To find the share of N replaced by C at which the mean nearest-neighbour distance of ZrN (rock salt) comes to 2.2969 Å, give or take 0.0030 Å, I did a series of PBEsol runs in VASP. I have 0, 25, 50, 75 and 100 % to choose from when setting up runs, and nothing in between.

The first run, at 100 %, gives 2.3356 Å. The next run uses 75 % and gives 2.3216 Å. I chose it because the first run, made at the extreme setting, gave a result that was too high, so only settings on one side were left.

By a straight line through the two latest results the target lies at about 31 %. At 25 %, the closest available, I get 2.2919 Å. The results at 25 % and 75 % fall on either side of the target. A run at 50 % gives 2.3045 Å. Between 25 % and 50 % there is no further setting to try, and neither result is close enough to 2.2969 Å. The nearer of the two is 25 %, at 2.2919 Å. If the result changed linearly between them, the target would be reached near 35 %.